Finding the biaxial strain in the (100) plane at which Fe2CoRh (Cmmm) reaches the wanted mean nearest-neighbour distance

We look for the biaxial strain in the (100) plane at which Fe2CoRh (Cmmm) has a mean nearest-neighbour distance of 2.4766 Å, within 0.0005 Å. All runs use PBEsol in VASP. Runs are possible only at 0, +0.5, +1 and +1.5 %.

Starting at 0 % gives 2.4670 Å. So far the result is too low, and stretching a crystal usually moves its atoms apart. The search therefore moves to +0.5 %, giving 2.4703 Å. The last two runs, joined by a straight line, point to about +1.45 %. The nearest setting available is +1.5 %, which gives 2.4765 Å. The target, 2.4766 Å, is met within tolerance. Search complete.